## Search over biaxial strain in the (10-10) plane for the strain normal to the plane of ScInS2 (P6_3/mmc)

This search looks for the biaxial strain in the (10-10) plane that gives ScInS2 (P6_3/mmc) a strain normal to the plane of -0.4 %, with a tolerance of 0.1 %. All runs use PBEsol in GPAW. The available settings are limited to -1, -0.5, +0.5 and +1 %.

The search starts at -0.5 %, which gives 0.3 %.

It is known that a crystal that is stretched in a plane usually gets thinner across it. The value so far being too high, +1 % was chosen next and gave -0.6 %.

By a straight line through the two latest values, the target lies at about +0.67 %. At +0.5 %, the nearest setting, the result is -0.3 %.

This meets the target of -0.4 % within the tolerance, and the search stops after three runs.